Which strain along [001] under uniaxial stress gives ZrTiN2 (C2/m) the volume per atom we want?

Calculations with PBEsol, run in VASP 6.6.1, are used here to find the strain along [001] under uniaxial stress that brings the volume per atom of ZrTiN2 (C2/m) to 10.46 Å³ within 0.01 Å³. The calculations can only be run at a fixed set of settings: -4.5, -3, -1.5 and 0 %.

A first calculation is made at 0 %. It returns 10.60 Å³.

The result so far is too high, and physics points the way: stretching a crystal usually gives it more volume. Moving accordingly to -3 % gives 10.46 Å³. With that, the target of 10.46 Å³ is met within the tolerance after two runs.